Target: a mean nearest-neighbour distance of 2.2504 Å for Ba2SnO4 (I4/mmm), within 0.0010 Å. The setting to vary is the strain along [001] under uniaxial stress. All runs use rigid-ion Morse in LAMMPS. Settings are fixed in advance. They are -0.8, 0, +0.8 and +1.6 %, and runs are possible at these only.

The first run is at 0 %. It gives 2.2418 Å. The value so far is too low. It is known that stretching a crystal usually moves its atoms apart. The next setting is therefore +1.6 %. It gives 2.2601 Å. A linear estimate from the last two runs points to about +0.75 %. The closest setting that can be used is +0.8 %. The result there is 2.2509 Å. The target is met at +0.8 %, with 2.2509 Å. In all, three runs were made.

This table repeats each run described above. The rows keep the original order.

| strain (%) | mean nearest-neighbour distance (Å) |
|---|---|
| 0 | 2.2418 |
| 1.6 | 2.2601 |
| 0.8 | 2.2509 |